### Matching a target lattice parameter c in GaInSb2 (R3m) through the pressure

At what pressure does GaInSb2 (R3m) get a lattice parameter c of 21.6404 Å, within 0.0400 Å? Calculations with PBEsol in VASP answer that. Settings other than 0, 2, 4 and 8 GPa could not be run, so only those values are covered.

The first run, at 0 GPa, gives 21.9362 Å.

The value so far is too high. Since pressure usually shortens the lattice parameters, the next setting to try is 4 GPa, which gave 21.4459 Å.

From a linear estimate through the last two runs, the target should be near 2.4 GPa. The closest available setting, 2 GPa, gives 21.6683 Å.

That matches 21.6404 Å within tolerance, so the search is done.